From a set of 10 crystals that contain nickel, a crystal with a bulk modulus of 104.7 GPa, within 3.0 GPa, is to be found by successive HSE06 calculations with the unnamed code.

For each candidate, the volume per atom obtained in earlier calculations is summarised in the table below.

| candidate | volume per atom (Å³) |
|---|---|
| Ta2Al3Ni (P6_3/mmc) | 14.589 |
| Al3Ni2Ru (P4/mmm) | 12.291 |
| Al4CoNi2Cu (Pmmm) | 11.928 |
| InNiSn (I4/mmm) | 19.270 |
| NiCuPdSb (Pmmm) | 14.446 |
| AlNi2 (I4/mmm) | 11.272 |
| CrNi4 (I4/m) | 10.433 |
| In2Ni6C (Fm-3m) | 11.820 |
| Ni3PdSi8 (Pm-3m) | 13.747 |
| NiAuPdSn (P3m1) | 18.131 |

For crystals that contain nickel, it is known from earlier results that the bulk modulus is mostly lower where the volume per atom is larger. This relation is applied when candidates are chosen.

The first candidate, Ni3PdSi8, yields a bulk modulus of 150.5 GPa.

A larger volume per atom is sought next because the value is too high, and NiAuPdSn, with a volume per atom of 18.131 Å³, gives 105.0 GPa.

With this value, the target of 104.7 GPa is reached, and this crystal was taken as the answer after two runs.